**Target minimum optical phonon frequency: a search over crystals of space group R3**

This section looks for a minimum optical phonon frequency of 80.54 cm⁻¹ among 13 crystals of space group R3, with a tolerance of 4.00 cm⁻¹. Calculations use PET-MAD-S 1.6 in UPET and are done one by one.

For each candidate, the volume per atom from earlier calculations is shown in the table.

\begin{tabular}{lr}
\hline
candidate & volume per atom (Å³) \\
\hline
W2MoN3 & 11.846 \\
Ga2In2As3F3 & 22.211 \\
LuAlGa2S6 & 19.282 \\
Al3Pd4Sn & 15.406 \\
Ag3SCl & 21.899 \\
Ag3SI & 23.950 \\
Li2TaNbS6 & 19.147 \\
Ta3V3GaGe & 15.292 \\
ZrCdAu6Se6 & 25.370 \\
Hf3Ge3N8 & 13.260 \\
MgCdGe2O6 & 10.473 \\
Li2HfWS6 & 19.251 \\
Mg2VBO6 & 9.501 \\
\hline
\end{tabular}

For crystals of space group R3, a larger volume per atom mostly goes with a lower minimum optical phonon frequency. The choice of candidate follows this.

The search begins with Li2HfWS6. The calculated minimum optical phonon frequency is 70.65 cm⁻¹. To bring the value up, a crystal with a smaller volume per atom is chosen. This is Li2TaNbS6 (19.147 Å³), which gives 80.99 cm⁻¹. That is within the tolerance, so this crystal is the one sought. The search took two runs.